To locate the pressure giving a mean nearest-neighbour distance of 2.0613 Å (within 0.0040 Å) for ZrSi3Ge2C2 (R3m), a series of PBEsol calculations was run in Quantum ESPRESSO 7.5. The grid of settings comprised 0, 4, 8, 12 and 16 GPa only.

The first run, at 0 GPa, gave 2.1436 Å. Because pressure usually brings the atoms closer together, and the result up to that point was too high, 8 GPa was chosen next. It gave 2.0970 Å. The straight line through the previous two runs crossed the target at about 14.1 GPa. At 16 GPa, the setting nearest to this, the value was 2.0627 Å. The result met the target of 2.0613 Å within the tolerance, so no further runs were made.